Among 9 crystals that contain selenium, we search for one with a band gap of 0.86 eV within 0.09 eV, calculating each candidate separately with r2SCAN in the unnamed plane-wave code.

The table below lists the mean nearest-neighbour distance of every candidate, taken from earlier calculations.

| candidate | mean nearest-neighbour distance (Å) |
|---|---|
| ZrSnSe3 (R3m) | 2.6452 |
| Ge4Se7S (C2) | 2.3373 |
| ZnAlPSe (R3m) | 2.3709 |
| Pb3SeS2 (P-3m1) | 3.0081 |
| MgCu2SnSe4 (I-42m) | 2.4612 |
| CaHgGeSe3 (P-6) | 2.6062 |
| ZnBeSe2 (R3m) | 2.2895 |
| Zn2CdSe2S (P3m1) | 2.4230 |
| ZnAg2SiSe2S2 (C2) | 2.3039 |

Among crystals that contain selenium, a larger mean nearest-neighbour distance has mostly come with a smaller band gap in earlier results. The search used this to decide which candidate to try.

1. Zn2CdSe2S is calculated first, with a result of 1.68 eV.
2. The value lies above the target. The next candidate, CaHgGeSe3, has a larger mean nearest-neighbour distance of 2.6062 Å and gives 0.84 eV.

This crystal is therefore the one the search was looking for.